For ReTeS (P-6m2), the pressure is varied until the volume per atom comes within 0.1 Å³ of 19.4 Å³, with each setting calculated in VASP 6.6.1 at the PBE+D3(BJ) level. The available settings are limited to 0, 2, 4, 6 and 8 GPa, and no runs are possible at other values.

The initial setting is 0 GPa, for which the calculation gives 20.1 Å³. So far the result is too high. It is known that pressure lowers the volume per atom. The search is therefore moved to 2 GPa, and 19.4 Å³ is obtained. The target is thereby met within the tolerance, so no further runs are made.